Goal of this workflow: a lattice parameter c of 13.75 Å (within 0.02 Å) for AlGaIn2As4 (P3m1), reached by adjusting the pressure. Each run is a MACE-MPA-0 calculation in MACE. Only the following settings are available for runs: 0, 1.5, 3 and 6 GPa.

The first run, at 3 GPa, gives 13.66 Å. So far the value is too low, and pressure usually shortens the lattice parameters. That points to 0 GPa as the next setting, and it gives 13.86 Å. The last two results, joined by a straight line, point to about 1.6 GPa. Running at the nearest available setting, 1.5 GPa, gives 13.75 Å. Since the value is within the tolerance, the workflow stops at this point.